# Share of Ga replaced by Al needed to reach a target density in Ga8As7P (Cm)

At which share of Ga replaced by Al does the density of Ga8As7P (Cm) reach 4.941 g/cm³, within 0.070 g/cm³? This is answered here by calculations with PBE in VASP. Keep in mind that runs exist only for 0, 25, 62.5, 75 and 100 %, so the answer must be one of these settings.

The search starts at 62.5 %, and the value there is 4.014 g/cm³.
That lies too low. To learn which way the value moves, a second run is made at 75 %. It gives 3.827 g/cm³.
From the last two runs, a linear estimate places the target at roughly 1 %. The next run is at 0 %, the closest available setting, and yields 4.948 g/cm³.
Since this lies within the tolerance, the search is finished.